For TiVGe2 (Pmmm), the lattice parameter c is to reach 4.489 Å, within 0.005 Å. The pressure needed for this is found with PBEsol calculations in GPAW. The calculations cover only the settings 0, 1.5, 3, 4.5 and 6 GPa.

A first run is made at 1.5 GPa. The result is 4.478 Å.
So far the value is too low. It is known that pressure usually shortens the lattice parameters. The search therefore moves to 0 GPa, which gives 4.502 Å.
The best available setting is 1.5 GPa, with 4.478 Å. It is not within the tolerance of the target, 4.489 Å. The target falls between the results of the neighbouring settings 0 GPa and 1.5 GPa. Interpolating linearly between them gives about 0.8 GPa.